Finding the pressure that gives PdPt5Ge3 (Amm2) a target lattice parameter a

Find the pressure for which the lattice parameter a of PdPt5Ge3 (Amm2) is 3.511 Å, to within 0.010 Å. The lattice parameter a comes from PET-MAD-S 1.6 calculations in UPET. The available settings are 0, 4, 8 and 12 GPa. There are no runs at any other setting.

First run, at 0 GPa: 3.701 Å. We know that pressure usually shortens the lattice parameters. With the current value too high, that points to 4 GPa, and the run there gives 3.611 Å. Draw a straight line through the last two points: it hits the target near 8.4 GPa. We take 8 GPa, the closest setting, and get 3.556 Å. A straight line through the last two runs reaches the target at about 11.3 GPa. The nearest available setting is 12 GPa, which gives 3.508 Å. This lies within the tolerance of the target, and the search is done.

Here are all the runs from above, in the order they were done.

```
pressure (GPa)  a (Å)
0               3.701
4               3.611
8               3.556
12              3.508
```